Target work function in films that contain germanium

Target: a work function of 4.974 eV, within 0.050 eV. Candidates: 12 films that contain germanium. Method: PBEsol in GPAW, one candidate at a time.

The table lists the mean nearest-neighbour distance of each candidate from earlier calculations.

<table>
<tr><th>candidate</th><th>crystal structure</th><th>film</th><th>mean nearest-neighbour distance (Å)</th></tr>
<tr><td>BaGe5(110)</td><td>Imma</td><td>8.4 Å</td><td>2.6846</td></tr>
<tr><td>LaFeGe3(100)</td><td>I4mm</td><td>8.6 Å</td><td>2.4819</td></tr>
<tr><td>ScGe(001)</td><td>Cmcm</td><td>11.2 Å</td><td>2.6487</td></tr>
<tr><td>Si3Ge4C(010)</td><td>Cm</td><td>7.5 Å</td><td>2.1571</td></tr>
<tr><td>GeSn(100)</td><td>C2/m</td><td>8.1 Å</td><td>2.6595</td></tr>
<tr><td>HfTa2Si4Ge2(001)</td><td>C222</td><td>13.4 Å</td><td>2.6100</td></tr>
<tr><td>CeCu2Ge2(100)</td><td>I4/mmm</td><td>8.2 Å</td><td>2.5275</td></tr>
<tr><td>Si2GeC(100)</td><td>Pmn2_1</td><td>4.9 Å</td><td>2.0021</td></tr>
<tr><td>TiTaSi2Ge2(110)</td><td>F222</td><td>8.5 Å</td><td>2.5396</td></tr>
<tr><td>Li2ZnGe(110)</td><td>F-43m</td><td>8.6 Å</td><td>2.5556</td></tr>
<tr><td>CoPtSiGe(110)</td><td>P4mm</td><td>7.0 Å</td><td>2.3487</td></tr>
<tr><td>CaGeBP(100)</td><td>P4/nmm</td><td>6.0 Å</td><td>2.2118</td></tr>
</table>

For films that contain germanium, earlier results link the two properties. Those with a larger mean nearest-neighbour distance mostly have a smaller work function. The next candidate is chosen on this basis. The first candidate is ScGe(001). Its work function comes out as 3.735 eV. Too low. We pick a candidate with a smaller mean nearest-neighbour distance, Si2GeC(100) (2.0021 Å). The result is 5.021 eV. The target is met by Si2GeC(100), with 5.021 eV, after two runs.